This search covers 12 sheets that contain zirconium. The target is an ionisation energy of 5.31 eV, within 0.04 eV. We run PBEsol in VASP for one candidate at a time. Here is the mean nearest-neighbour distance for each candidate, taken from earlier calculations.

| candidate | mean nearest-neighbour distance (Å) |
|---|---|
| ZrS3 | 2.334 |
| ZrTe2I2 | 2.843 |
| ZrI2 | 2.902 |
| ZrBrN | 2.380 |
| Zr2HfSe6 | 2.659 |
| Zr2TiSnS8 | 2.486 |
| ZrHfTiSnS8 | 2.481 |
| ZrHf4SnS12 | 2.530 |
| ZrHf2PtS8 | 2.459 |
| Zr2HfSnO8 | 2.093 |
| Zr2Hf3S10 | 2.531 |
| Zr3Se4S2 | 2.602 |

Earlier results for sheets that contain zirconium show a pattern. Those with a larger mean nearest-neighbour distance mostly have a lower ionisation energy. This guides our choice.

Candidate 1 is ZrBrN. We get an ionisation energy of 6.25 eV. The value is above the target. So the next crystal should have a larger mean nearest-neighbour distance. Zr3Se4S2 has 2.602 Å, and it gives 5.70 eV. From the last two points, a straight line suggests a mean nearest-neighbour distance near 2.759 Å. We take ZrTe2I2, which has 2.843 Å. The result is 5.33 eV. So this crystal is the one we wanted. We stop.